We look for a crystal among 13 single layers whose minimum direct gap is 2.59 eV, within 0.06 eV. The minimum direct gap is calculated with rev-vdW-DF2, using VASP, for one candidate after the other. We start from the mean nearest-neighbour distance of each candidate, which earlier calculations have already provided:

| candidate | mean nearest-neighbour distance (Å) |
|---|---|
| ZnSnSeS | 2.5001 |
| InSbTe2Se | 2.9447 |
| Pb2TeSe | 2.9686 |
| In2SeS | 2.5751 |
| MoO3 | 1.7689 |
| Ge2Sn2TeS3 | 2.5625 |
| Bi2S2O | 2.5102 |
| SnPbTeSe | 2.8840 |
| Ge2BiSb3Te8 | 2.9748 |
| In2BiSbTe6 | 2.9893 |
| SrPbPI | 2.9930 |
| Ga2TeS | 2.4847 |
| WSe2 | 2.5441 |

The choice of candidate is guided by earlier results for single layers, in which a larger mean nearest-neighbour distance mostly came with a smaller minimum direct gap. The first candidate is Pb2TeSe, with a minimum direct gap of 0.94 eV. That is too low. Moving to a smaller mean nearest-neighbour distance, we take MoO3, whose mean nearest-neighbour distance is 1.7689 Å. Its result is 2.55 eV. The search ends here, as this crystal matches what we were looking for.